I want to know at which share of Ni replaced by Pt the formation energy of Al6Co2Ni3Cu (Pmm2) reaches -0.671 eV/atom, within 0.007 eV/atom. I answer this with PBEsol calculations in VASP 6.6.1. The available runs cover 0, 33.3, 66.7 and 100 % and nothing in between.

My first calculation is at 0 %. It gives -0.586 eV/atom. My first run used a setting at one end of the available range, and the value came out too high. That left only the settings on one side. I ran 66.7 % next, and it gave -0.672 eV/atom. That is within the tolerance, so I ended the search here after two runs. Between the runs, the interpolated setting for exactly -0.671 eV/atom is about 65.9 %.